### The strain along [100] under uniaxial stress required for a target band gap of Ge2SeS (P2_1/m)

Which strain along [100] under uniaxial stress gives Ge2SeS (P2_1/m) a band gap of 1.66 eV, within 0.01 eV? Runs with GLLB-SC in GPAW settle the question. Relaxation of the crystal structures was done first, with rev-vdW-DF2. Calculations are available only at the following settings: -2.4, -1.6, -0.8 and 0 %.

A first run is made at -1.6 %. It gives 1.52 eV. A second run is needed to find the direction, since the value is too low. At -0.8 % it gives 1.59 eV. Drawing a straight line through the last two results puts the target near 0.00 %. At 0 %, the nearest setting, the value is 1.66 eV. The result meets the target of 1.66 eV within the tolerance, so no further run is needed. The search took three runs.